The density of 10 crystals of space group P6_3mc is calculated one candidate after another with PET-MAD-S 1.6 in UPET 0.3.1, until one is within 0.20 g/cm³ of 7.08 g/cm³.

The mean atomic mass of each candidate is already known and is listed below.

\begin{tabular}{lr}
\hline
candidate & mean atomic mass (u) \\
\hline
AlGa2As3 & 65.20 \\
HfTiC2 & 62.59 \\
LiBeSb & 45.90 \\
Zn2TeS & 72.60 \\
GaIn3N4 & 58.78 \\
ZrSi2C3 & 30.57 \\
SiGe2Sn & 73.01 \\
K6CdTe4 & 77.95 \\
LiAlPCl & 25.09 \\
LiAlPI & 47.95 \\
\hline
\end{tabular}

For crystals of space group P6_3mc, earlier results indicate that the density is mostly higher when the mean atomic mass is higher. This rule guided the next choice.

The search begins with HfTiC2, which gives 7.97 g/cm³. Too high a value calls for a lower mean atomic mass. The next candidate, LiAlPI with 47.95 u, gives 3.02 g/cm³. From the last two results, a linear estimate gives roughly 59.96 u for the mean atomic mass. The candidate left that comes nearest is GaIn3N4 (58.78 u). It gives 6.78 g/cm³. Based on the results and the rule used to guide the search, the crystal sought should have a mean atomic mass between 58.78 u and 62.59 u. None of the remaining candidates falls within these limits, so the search was stopped. The nearest value came from GaIn3N4 (6.78 g/cm³).